Which of 12 crystals that contain cadmium has a band gap of 0.44 eV, within 0.10 eV? We calculate the band gap for one candidate at a time with HSE06 in VASP 6.6.1. The geometries were taken from an earlier relaxation carried out with r2SCAN.

We already know the mean atomic mass of each candidate, collected in the table below.

| candidate | mean atomic mass (u) |
|---|---|
| Cs5Cd2As3 (I4/mmm) | 111.4 |
| Cd2TeSe (P4/nmm) | 107.8 |
| CsCdF3 (cubic perovskite) | 60.5 |
| CdCu2SiSe4 (I-42m) | 72.9 |
| In2CdGeAs4 (I-42m) | 89.3 |
| KCdSb (P4/nmm) | 91.1 |
| AlInCdO4 (Imma) | 45.5 |
| Cd4PbSe2S3 (I4mm) | 91.1 |
| CdSb (Pbca) | 117.1 |
| ZnCd3O4 (Pm-3m) | 58.3 |
| Mg3CdSeS3 (Amm2) | 45.1 |
| ZnIn4CdO8 (F-43m) | 54.6 |

Among crystals that contain cadmium, earlier results indicate that the mean atomic mass and the band gap tend to move in opposite directions. This is used to guide the choice. First up is Cs5Cd2As3, which gives 0.00 eV. Too low, so a lower mean atomic mass is called for. The next choice is KCdSb, at 91.1 u, and it yields 0.43 eV. This is the crystal we were looking for, so the search stops here.